## Crystals of space group Cm: identification of a crystal with a specified minimum direct gap

The search covers 14 crystals of space group Cm, with the aim of finding a minimum direct gap of 0.43 eV (tolerance 0.10 eV). Candidates were calculated one after another with LDA in SIESTA. Atomic positions and cell parameters were taken from earlier relaxations with r2SCAN.

For all candidates, the mean atomic mass is already known and is given in the following table.

\begin{tabular}{lr}
\hline
candidate & mean atomic mass (u) \\
\hline
GaAlN2 & 31.18 \\
Si7Ge & 33.65 \\
Al2InBAs4 & 59.91 \\
B6PN5 & 13.82 \\
Ge2SnTe2Se & 99.69 \\
Sc3AlGa2N6 & 32.11 \\
Al3In2BN6 & 33.79 \\
Y2AlIn3N6 & 52.77 \\
Al3InSe6 & 66.96 \\
Ta2O5 & 63.13 \\
Mg2CdGeO4 & 37.21 \\
BaSrSb2O6 & 56.45 \\
Al7Sb4As3 & 64.33 \\
Li3AlGa2Se3S3 & 43.36 \\
\hline
\end{tabular}

Within crystals of space group Cm, earlier results link a higher mean atomic mass to a smaller minimum direct gap in most cases. The candidates were chosen on this basis. The first candidate is Mg2CdGeO4, with a minimum direct gap of 1.05 eV. This is above the target, so a crystal with a higher mean atomic mass was chosen next: Y2AlIn3N6, whose mean atomic mass is 52.77 u. It gives 0.52 eV. Y2AlIn3N6 meets the target with 0.52 eV, after two runs.